For NiPd2PtSi4 (Pm), the biaxial strain in the (001) plane is varied until the mean nearest-neighbour distance comes to 2.4016 Å, within 0.0005 Å. The calculations use PBE in CP2K. Runs are possible at -2, -1, 0, +1 and +2 % only.

The first run, at 0 %, gives 2.3996 Å.

Value too low. The correction follows from the fact that stretching a crystal usually moves its atoms apart, so +2 % is run next and gives 2.4033 Å.

From the last two runs, a linear estimate gives roughly +1.1 %. The closest setting that can be used is +1 %. It yields 2.4015 Å.

This matches the target within tolerance. Three runs in total.